Which of 12 crystals with the spinel structure has a lattice parameter a of 10.400 Å, within 0.090 Å? We calculate the lattice parameter a one candidate at a time with MACE-MPA-0 in MACE.

The mean atomic masses of the candidates, known in advance, are:

```
candidate  mean atomic mass (u)
HfZn2O4                    53.3
Sc2ZnS4                    40.5
Al2CdS4                    42.1
TiCu2O4                    34.1
In2FeS4                    59.1
Ga2CoO4                    37.5
ZnRh2O4                    47.9
V2HgS4                     61.5
Cr2CuO4                    33.1
Ge2SiN4                    32.8
Cr2NiO4                    32.4
ZnCr2O4                    33.3
```

For crystals with the spinel structure, earlier results link a higher mean atomic mass to a larger lattice parameter a in most cases. Candidates are picked with this in mind.

The first result, for Cr2CuO4, is 8.417 Å. To raise the value, the next candidate has a higher mean atomic mass. This is HfZn2O4 at 53.3 u, giving 8.774 Å. The result falls short of the target. We move to a higher mean atomic mass and take V2HgS4 (61.5 u), which yields 10.415 Å. The result is close enough to 10.400 Å, and this crystal completes the search.